We want the share of Ga replaced by In at which AlGa3O6 (Cm) has a lattice parameter c of 5.7731 Å, to within 0.0500 Å. The runs below use r2SCAN+D4 in the unnamed plane-wave code. Keep in mind that the calculations are available at 0, 33.3, 66.7 and 100 % and at no other settings.

At 100 %, the result is 6.6969 Å. Starting from an extreme setting, the first result was too high. Settings on that side are exhausted by definition, so we move inward to 66.7 %. The result there is 6.6446 Å. Since the last step moved toward the target without reaching it, we go further, to 33.3 %, and obtain 5.9068 Å.

The last step went the right way but not far enough. Going further, to 0 %, gives 5.7564 Å. This falls inside the tolerance, so no further runs are needed. In total the search took four runs. By interpolation between the runs, the value would hit 5.7731 Å exactly at roughly 3.7 %.